At which thickness of a film with (010) faces does the ionisation energy of SiGeO4 (P2_1/c) come to 8.446 eV, within 0.020 eV? This question is addressed by PBE calculations performed with the unnamed plane-wave code. The search is restricted to the discrete settings 4.4, 6.6, 8.7 and 10.9 Å.

Starting at 4.4 Å, we obtain 8.639 eV. The starting setting lay at the end of the available range and produced a value that was too high. Only settings on one side are thus admissible, and 6.6 Å, tested next, gives 8.454 eV. The target is reproduced within the tolerance, and the search terminates at this point.